Calculations with PBE in VASP are used to find out which pressure brings the lattice parameter c of AlGa5N6 (Cm) to 7.58 Å, to within 0.01 Å. It should be kept in mind that runs are possible only at 0, 2.5, 5 and 7.5 GPa.

At 0 GPa, the first calculation gives 7.61 Å.

The current result is too high. From physics it is known that pressure usually shortens the lattice parameters. Following this, the next run used 2.5 GPa and gave 7.58 Å. This is within the tolerance of the target, so the search ends here.